Find one of 14 crystals with the spinel structure whose mean nearest-neighbour distance is 2.1194 Å, within 0.0300 Å. You compute the candidates one after another using SevenNet-l3i5 in SevenNet.

For each candidate you already know the mean atomic mass, as listed here.

```
candidate	mean atomic mass (u)
Mn2CdS4	50
Ti2GeO4	33
Zn2SiO4	32
Co2SiO4	30
ZnIn2Te4	115
Na2WO4	42
Mn2NiTe4	97
NaTi2O4	26
Cr2CuSe4	69
In2CdO4	58
Mn2GeO4	35
ZnIn2S4	60
MgIn2O4	45
Sc2MnSe4	66
```

Earlier results for crystals with the spinel structure show that a higher mean atomic mass mostly goes with a larger mean nearest-neighbour distance. We use this to choose the next candidate. Mn2GeO4 comes first, with a mean nearest-neighbour distance of 1.9256 Å. The result lies below the target. You move to a higher mean atomic mass and pick MgIn2O4 (45 u), which yields 2.0990 Å. That matches the target of 2.1194 Å, and the search ends after two runs.